# Finding the biaxial strain in the (0001) plane at which GaSe (P-6m2) reaches a chosen volume per atom

The aim here is a volume per atom of 25.315 Å³ for GaSe (P-6m2), accurate to 0.060 Å³, and the setting to vary is the biaxial strain in the (0001) plane. All runs use PBE+D3(BJ) in GPAW 26.7.0. We should keep in mind that runs can only be made at the following settings: 0, +1.2, +2.4 and +3.6 %.

A first run at 0 % yields 24.540 Å³. The value so far is too low. Since stretching a crystal usually gives it more volume, the next setting should lie on the side this indicates, and so we take +1.2 %, which gives 24.932 Å³. A straight line through the last two runs reaches the target at about +2.4 %. The nearest available setting is +2.4 %, and it gives 25.317 Å³. This result is within the tolerance, so the search is finished.